Using GPAW with PBE, we change the biaxial strain in the (001) plane for Si5GeN8 (Pm) until its band gap lies within 0.03 eV of 3.43 eV. Only 0, +1, +2 and +3 % are available as settings for the runs.

Starting point: +1 %, giving 3.80 eV. That is too high, and one run does not show which way to go, so a second run follows at +2 %: 3.63 eV.

A straight line through the last two runs reaches the target near +3.2 %. The nearest available setting is +3 %, which gives 3.44 eV. The result is close enough to 3.43 eV, and the search ends here.

Table of the runs described above, in the order made:

| strain (%) | band gap (eV) |
|---|---|
| 1 | 3.80 |
| 2 | 3.63 |
| 3 | 3.44 |